At which share of Ni replaced by Pt does NiSe2 (CdI2 type) attain a lattice parameter a of 3.6050 Å (tolerance 0.0090 Å)? This is addressed with r2SCAN+D3(BJ) calculations performed in the unnamed plane-wave code. Calculations are available only at the following settings: 0, 33.3, 66.7 and 100 %.

At 100 %, the initial calculation yields 3.7284 Å. With the first result, obtained at the end of the range, exceeding the target, the remaining candidates all lie on one side. 66.7 % follows and yields 3.6757 Å. A straight line through the last two runs reaches the target at about 22 %. The nearest available setting, 33.3 %, gives 3.6091 Å. With this result inside the tolerance, the search concludes after three runs.